The question is which of 12 crystals that contain tellurium reaches an effective hole mass of 0.53 mₑ, within 0.08 mₑ. Candidates are calculated one after another using HSE06 in the unnamed plane-wave code. The candidates, with band gap as known from earlier calculations:

<table>
<tr><th>candidate</th><th>band gap (eV)</th></tr>
<tr><td>Al2Cu2Te3S (C2)</td><td>2.098</td></tr>
<tr><td>Li2HgPbTe4 (I-42m)</td><td>0.640</td></tr>
<tr><td>VAg3Te4 (P-43m)</td><td>1.360</td></tr>
<tr><td>GaCuTe2 (I-42d)</td><td>1.324</td></tr>
<tr><td>SrMoTeO6 (P312)</td><td>1.788</td></tr>
<tr><td>La4TeSO4 (Cmmm)</td><td>3.274</td></tr>
<tr><td>Na3VTe4 (P-43m)</td><td>1.997</td></tr>
<tr><td>Mg2Cd2Te3S (Cm)</td><td>1.970</td></tr>
<tr><td>Cu2HgGeTe4 (I-42m)</td><td>0.433</td></tr>
<tr><td>Li3VTe4 (P-43m)</td><td>1.836</td></tr>
<tr><td>TeSeO6 (R-3)</td><td>2.732</td></tr>
<tr><td>ZnTe (R3m)</td><td>2.172</td></tr>
</table>

Earlier results for crystals that contain tellurium show that those with a larger band gap mostly have a larger effective hole mass. This guides the choice.

Starting with SrMoTeO6: 1.50 mₑ. The value lies above the target. A smaller band gap is called for, and Cu2HgGeTe4, at 0.433 eV, gives 0.11 mₑ. The last two results give a linear estimate of about 0.842 eV for the band gap. Among the remaining crystals Li2HgPbTe4 is closest, at 0.640 eV. It gives 0.22 mₑ. A straight line through the last two results puts the target at a band gap of about 1.223 eV. Of those left, GaCuTe2 comes nearest (1.324 eV) and gives 0.22 mₑ. Since the value is too low, VAg3Te4 is tried next for its larger band gap of 1.360 eV. It gives 0.48 mₑ. The search ends here, with this crystal as the answer.